We look for the pressure at which PtTeSe (P3m1) has a lattice parameter c of 5.15 Å (to within 0.01 Å), using r2SCAN+rVV10 in VASP. Runs can be performed at 0, 0.5, 1, 1.5 and 2 GPa, but not at any intermediate setting.

A first run at 1 GPa gives 5.05 Å.

So far the value is too low. We know that pressure usually shortens the lattice parameters, so the search continues with 0 GPa and obtains 5.15 Å. The result falls within the tolerance, and no further runs are needed.